Exercise: finding a wanted mean nearest-neighbour distance among crystals that contain barium

There are 10 candidates, all of them crystals that contain barium. We want one with a mean nearest-neighbour distance of 2.906 Å, accurate to 0.030 Å. The calculations use MS2, run in GPAW. We already have the mean atomic mass for each crystal. It is shown in the table.

| candidate | structure | mean atomic mass (u) |
|---|---|---|
| BaAlGeH | P3m1 | 59.49 |
| BaLiAs | P-6m2 | 73.06 |
| BaCd2As2 | P-3m1 | 102.40 |
| BaSnO3 | cubic perovskite | 60.81 |
| BaAgAs | P-6m2 | 106.71 |
| BaSrTi2O6 | Fm-3m | 41.67 |
| BaHg | CsCl type | 168.96 |
| BaHfN2 | P4/nmm | 85.96 |
| BaF2 | fluorite | 58.44 |
| BaLiF3 | cubic perovskite | 40.25 |

Among crystals that contain barium, a higher mean atomic mass mostly goes with a larger mean nearest-neighbour distance. This is known from earlier results. It helps us choose the next candidate. The search begins with BaHfN2, which gives 2.229 Å. The result falls short of the target. The next candidate should have a higher mean atomic mass. We take BaHg, whose mean atomic mass is 168.96 u, and obtain 3.594 Å. That value is too high. A lower mean atomic mass should help, so we try BaAgAs (106.71 u). The result is 2.920 Å. That is close enough to 2.906 Å. This crystal is our answer.